The task is to pick from 11 point defects in crystals that contain titanium the one whose change in volume per atom is 0.80 %, to within 0.10 %. Each candidate in turn is calculated with r2SCAN+D3(BJ), using VASP 6.6.1.

From earlier calculations, the candidates have these distances to the site's neighbours:

```
candidate   crystal structure                      defect  mean distance to neighbours (Å)
TiSn2S6                 P-31m                    16.7% Sb                             2.55
TiCl3                     R-3                      25% Sn                             2.72
TiSnSeS3                 P3m1  Br-doped, cell of 24 atoms                             2.69
HfTiSe4                 P-3m1   S-doped, cell of 24 atoms                             2.44
TiSn2Se6                P-3m1  As-doped, cell of 36 atoms                             2.71
ZrTiSeS3                 P3m1  Bi-doped, cell of 24 atoms                             3.08
Zr2TiSe6                 C2/m  La-doped, cell of 27 atoms                             2.91
TiMoSe2S2                P3m1                    12.5% As                             2.53
HfTi4Se7S3               P3m1                     11.1% P                             2.42
TiMoTe2Se2               P3m1   P-doped, cell of 24 atoms                             2.39
TiPt3Se7S                  Pm                    14.3% Br                             2.75
```

In point defects in crystals that contain titanium, a larger distance to the site's neighbours tends to come with a larger change in volume per atom. Earlier results show this, and it steers the next pick.

1. TiMoSe2S2 with 12.5% As is tried first. Its change in volume per atom is 0.09 %.
2. That is too low. So we take a crystal with a larger distance to the site's neighbours: TiSn2S6 with 16.7% Sb, at 2.55 Å. It gives -0.04 %.
3. With TiSn2S6 with 16.7% Sb, the value moved away from the target. So the distance to the site's neighbours does not settle the result by itself. We keep searching. Since the value is too low, the next candidate has a larger distance to the site's neighbours. That is Br-doped TiSnSeS3, with 2.69 Å. Its result is 0.25 %.
4. A straight line through the last two results puts the target at a distance to the site's neighbours of about 2.96 Å. The closest remaining candidate is La-doped Zr2TiSe6, at 2.91 Å. It gives 2.51 %.
5. Assuming a straight line through the last two results, the target lies at a distance to the site's neighbours of about 2.74 Å. We pick TiPt3Se7S with 14.3% Br, whose distance to the site's neighbours of 2.75 Å is closest, and get 0.75 %.

So this crystal is the one. The search took five runs.